### Tuning the minimum direct gap of BN (zinc blende) through the pressure

To find the pressure at which BN (zinc blende) attains a minimum direct gap of 11.10 eV, within 0.01 eV, we performed a series of G0W0@PBE calculations with ABINIT. The geometries underlying these results were relaxed with PBEsol in a preceding step. Since runs are possible only at 0, 2, 4 and 6 GPa, the answer is restricted to these values.

At 0 GPa, the initial run gives 11.04 eV. With the first run at the edge of the range giving too low a value, the search could continue in one direction only, and the run at 2 GPa then gave 11.07 eV.

Drawing a straight line through the last two points suggests that the target is reached at roughly 4.0 GPa. At the nearest available setting, 4 GPa, the calculation yields 11.10 eV. The result is thus within the tolerance, and the search concluded after three runs in total.